Finding the biaxial strain in the (0001) plane that gives KNaI2 (R-3m) a chosen volume per atom

At which biaxial strain in the (0001) plane does the volume per atom of KNaI2 (R-3m) reach 38.123 Å³, within 0.100 Å³? We answer this with calculations using r2SCAN in VASP. Settings in between cannot be run. The allowed settings are -3, -1.5, 0, +1.5 and +3 %.

We begin with -3 %. This gives 37.447 Å³. Our value is too low. It is known that stretching a crystal usually gives it more volume. This points to -1.5 % as the next setting. With -1.5 %, the value is 38.155 Å³. The tolerance is met. The search took two runs in total. To hit exactly 38.123 Å³, the setting would be about -1.57 %. This follows from interpolation between the runs.